Which biaxial strain in the (10-10) plane gives FeAg (R-3m) a volume per atom of 15.43 Å³, within 0.02 Å³? Runs with PBE in SIESTA are carried out until this is settled. Runs are available at -0.8, 0, +0.8 and +1.6 % and at no other settings.

At 0 %, the calculation yields 15.30 Å³. It is known that stretching a crystal usually gives it more volume. With the present value too low, the search therefore continues with +0.8 %, and the result is 15.44 Å³. With this value the target of 15.43 Å³ is met within the tolerance, and the search is finished.